### Locating the pressure at which Ba2SrTi3O9 (Cmmm) attains a given minimum direct gap

We sought the pressure at which the minimum direct gap of Ba2SrTi3O9 (Cmmm) reaches 2.48 eV to within 0.01 eV, using r2SCAN calculations in GPAW. Runs are available at 0, 5, 10 and 20 GPa and at no other settings.

An initial calculation at 0 GPa returned 2.35 eV. An extreme setting was used for the first run, and its value fell short of the target. The remaining candidates therefore all lay to one side of it. Moving to 5 GPa gave 2.40 eV.

From a linear estimate through the last two runs, the target should be reached at roughly 13.0 GPa. At 10 GPa, the closest accessible setting, the value was 2.43 eV. A straight line through the last two points reaches the target at about 18.3 GPa. The nearest available setting is 20 GPa, which gave 2.48 eV. With 2.48 eV at 20 GPa, the target was met. In total, four runs were required.

All of the runs discussed so far are collected in the following table, in the sequence in which they were performed.

| pressure (GPa) | minimum direct gap (eV) |
|---|---|
| 0 | 2.35 |
| 5 | 2.40 |
| 10 | 2.43 |
| 20 | 2.48 |